The aim is to find the pressure at which the volume per atom of BN (zinc blende) comes to 5.80 Å³, within 0.01 Å³. Calculations with PBEsol in VASP 6.6.1 are used for this. Runs can be carried out at the following settings only: 0, 5, 10 and 20 GPa.

At 0 GPa, the first calculation yields 5.87 Å³.
The value obtained is too high. Physically, pressure lowers the volume per atom. The search accordingly proceeds to 10 GPa, with a result of 5.73 Å³.
A straight line through the last two runs reaches the target at about 5.0 GPa. The nearest setting available is 5 GPa, which gives 5.80 Å³.
This result, 5.80 Å³ at 5 GPa, meets the target of 5.80 Å³. The search ends after three runs.